# Searching crystals that contain chlorine for a given band gap

Among 8 crystals that contain chlorine, we seek a band gap of 6.2 eV, allowing a deviation of 0.1 eV. Calculations with G0W0@r2SCAN in VASP proceed one candidate at a time. Before these calculations, we relax the crystal structures with PBEsol. Each candidate comes with a known mean atomic mass, listed here.

| candidate | structure | mean atomic mass (u) |
|---|---|---|
| Cs2PtCl6 | Fm-3m | 74.8 |
| Na2ScH4ClO4 | P4/nmm | 16.2 |
| Na2InH4ClO4 | P4/nmm | 22.0 |
| Na2GaH4ClO4 | P4/nmm | 18.3 |
| Na2AlH4ClO4 | P4/nmm | 14.7 |
| TlCl | rock salt | 119.9 |
| Na2BH4ClO4 | P4/nmm | 13.4 |
| PbCl2 | Pnma | 92.7 |

The choice of the next candidate follows a trend seen in earlier results for crystals that contain chlorine: a higher mean atomic mass mostly comes with a smaller band gap.

The search starts with Na2BH4ClO4. Its band gap is 8.0 eV. Since the result exceeds the target, the next candidate has a higher mean atomic mass. We take Cs2PtCl6 (74.8 u) and find 4.6 eV. We are below the target and move to Na2GaH4ClO4, whose mean atomic mass of 18.3 u is lower. This gives 7.3 eV. We are above the target and move to Na2InH4ClO4, whose mean atomic mass of 22.0 u is higher. This gives 6.2 eV. This crystal matches the target 6.2 eV and ends the search after four runs.